12 crystals that contain oxygen. Looking for a shear modulus of 104 GPa (within 3 GPa). One calculation per candidate, MACE-MPA-0 in MACE. Formation energy of the candidates, from earlier calculations:

```json
[
  {"candidate": "ZrHfSi4Sn2O16 (P-4m2)", "formation energy (eV/atom)": -2.76},
  {"candidate": "Hf2TiNbO8 (I-4m2)", "formation energy (eV/atom)": -3.18},
  {"candidate": "Mg2GeSnO6 (Cm)", "formation energy (eV/atom)": -2.13},
  {"candidate": "LiZnP2HO7 (P-1)", "formation energy (eV/atom)": -2.14},
  {"candidate": "InAg7O4 (P2/m)", "formation energy (eV/atom)": -0.23},
  {"candidate": "Ba3HfTi2O9 (Cm)", "formation energy (eV/atom)": -3.32},
  {"candidate": "NbAg2OsO6 (R-3)", "formation energy (eV/atom)": -1.35},
  {"candidate": "Ca2Zn3O5 (R3m)", "formation energy (eV/atom)": -2.03},
  {"candidate": "LaAlO3 (R-3c)", "formation energy (eV/atom)": -3.47},
  {"candidate": "AlInCdO4 (Imma)", "formation energy (eV/atom)": -2.06},
  {"candidate": "KCeTiO4 (P4/nmm)", "formation energy (eV/atom)": -3.09},
  {"candidate": "La3MgO (Pm-3m)", "formation energy (eV/atom)": -1.24}
]
```

Earlier results on crystals that contain oxygen: as the formation energy rises, the shear modulus mostly falls. A higher formation energy usually means a lower shear modulus. This guides which candidate to try.

Started with ZrHfSi4Sn2O16. Got 88 GPa. This is below the target, so a crystal with a lower formation energy is next: Hf2TiNbO8, with -3.18 eV/atom. It gives 72 GPa. Result for Hf2TiNbO8 went the wrong way. Formation energy alone does not decide it. Continuing. Under target, so lower formation energy next. Candidate LaAlO3, formation energy -3.47 eV/atom. Result: 104 GPa. That matches the target of 104 GPa. This is the crystal we looked for.